### Substitution energy among point defects in crystals that contain titanium

Among 12 point defects in crystals that contain titanium, one with a substitution energy of -0.97 eV, within 0.20 eV, was sought. Candidates were calculated one after another with HSE06, using the unnamed plane-wave code. Earlier calculations had given the change in volume per atom for each candidate, listed in the table below.

```
candidate    crystal structure                      defect  change in volume (%)
Ti2AlC                P6_3/mmc   O-doped, cell of 32 atoms                 -1.02
PbTiO3                    P4mm   C-doped, cell of 30 atoms                  0.77
Ti                         hcp  Ga-doped, cell of 36 atoms                 -0.62
TiCr2              cubic Laves   V-doped, cell of 24 atoms                 -0.94
TiAl2                 I4_1/amd  Hg-doped, cell of 24 atoms                  1.35
Ti2Cu                   I4/mmm  Nb-doped, cell of 27 atoms                  0.42
Ti2GaC                P6_3/mmc   B-doped, cell of 32 atoms                  0.94
Ti2N                  I4_1/amd   S-doped, cell of 30 atoms                  3.41
BaTiO3                    Amm2   S-doped, cell of 40 atoms                  4.33
Zr3Ti3SiGe2              P-62m  Sb-doped, cell of 54 atoms                  0.72
TiTaAl2                 P4/mmm  Zn-doped, cell of 32 atoms                 -0.15
Ti4Co7Ge6                Im-3m  Al-doped, cell of 34 atoms                 -0.01
```

In earlier results for point defects in crystals that contain titanium, those with a larger change in volume per atom tended to have a higher substitution energy. Candidates were chosen with this in mind.

1. The search began with Sb-doped Zr3Ti3SiGe2, which gave -0.02 eV.
2. Too high. The search moved to a smaller change in volume per atom and chose Al-doped Ti4Co7Ge6, at -0.01 %, which gave -0.23 eV.
3. The result was too high, so a crystal with a smaller change in volume per atom was taken next: Ga-doped Ti, whose change in volume per atom is -0.62 %. It gave -1.01 eV.

This crystal matched the target of -0.97 eV, and the search was ended after three runs.